We search among 12 crystals of space group Fm-3m that contain oxygen for one with a shear modulus of 82.0 GPa within 2.0 GPa, computing one candidate at a time with PET-MAD-S 1.6 in UPET. We take the volume per atom of each candidate from earlier calculations and collect it in the table below.

```json
[
  {"candidate": "Ba2YTaO6", "volume per atom (Å³)": 15.120},
  {"candidate": "LiInW2O6", "volume per atom (Å³)": 12.100},
  {"candidate": "Ba2LaTaO6", "volume per atom (Å³)": 16.356},
  {"candidate": "Sr2MgWO6", "volume per atom (Å³)": 12.371},
  {"candidate": "Ba2SrSO6", "volume per atom (Å³)": 13.619},
  {"candidate": "Ba2TaBiO6", "volume per atom (Å³)": 15.886},
  {"candidate": "BaSrTi2O6", "volume per atom (Å³)": 12.351},
  {"candidate": "Ba2VGaO6", "volume per atom (Å³)": 12.294},
  {"candidate": "Ba2CaMoO6", "volume per atom (Å³)": 14.732},
  {"candidate": "Ba2ZrTiO6", "volume per atom (Å³)": 13.726},
  {"candidate": "Sr2VAlO6", "volume per atom (Å³)": 10.928},
  {"candidate": "Ba2MgWO6", "volume per atom (Å³)": 13.319}
]
```

Among crystals of space group Fm-3m that contain oxygen, a larger volume per atom has mostly gone together with a lower shear modulus in earlier results, and the search makes use of this.

The first candidate is Ba2SrSO6, and its shear modulus comes out as 70.0 GPa. Too low. Next comes Sr2MgWO6, with a smaller volume per atom of 12.371 Å³. We obtain 93.0 GPa. A linear estimate from the last two results places the target near a volume per atom of 12.968 Å³. We take Ba2MgWO6, the closest remaining candidate at 13.319 Å³, and obtain 83.2 GPa. This crystal matches the target of 82.0 GPa, and the search stops after three runs.